### Locating a crystal of required transverse speed of sound among crystals that contain arsenic

Among 11 crystals that contain arsenic we look for a crystal whose transverse speed of sound is 2.5 km/s to within 0.1 km/s. Each candidate is calculated separately with PBEsol, using the unnamed plane-wave code. For each candidate, the table lists the volume per atom obtained in earlier calculations.

| candidate | volume per atom (Å³) |
|---|---|
| Al3As2P (Cmc2_1) | 22.0 |
| In6As5P (P3m1) | 27.7 |
| BaSrAsCl (P4/mmm) | 31.6 |
| CaMg2As2 (P-3m1) | 22.9 |
| Ca3Ag3AsP2 (P3) | 19.6 |
| ZnCdSn2As2P2 (P1) | 25.0 |
| GaBAs2 (P3m1) | 17.9 |
| Al3Ga3As4P2 (P1) | 21.9 |
| In2SbAs (P3m1) | 31.3 |
| Cs4Ca4SbAs2P (I4mm) | 36.8 |
| AlGa2In2As5 (R3m) | 24.9 |

For crystals that contain arsenic, earlier results suggest that a larger volume per atom usually comes with a lower transverse speed of sound, so the choice follows that trend. We start with Cs4Ca4SbAs2P, which gives 1.7 km/s. A candidate with a smaller volume per atom should bring the value up. The next one is In6As5P, whose volume per atom is 27.7 Å³, and it gives 2.2 km/s. Joining the last two results by a straight line gives a volume per atom of about 22.2 Å³ for the target. Among those left, Al3As2P is closest, at 22.0 Å³, and it gives 3.5 km/s. Linear estimate from the last two results: the target should lie at a volume per atom near 26.4 Å³. The closest remaining candidate is ZnCdSn2As2P2, with 25.0 Å³. Its result is 2.4 km/s. Since this value is within the tolerance of the target, the crystal is the one sought, found after four runs.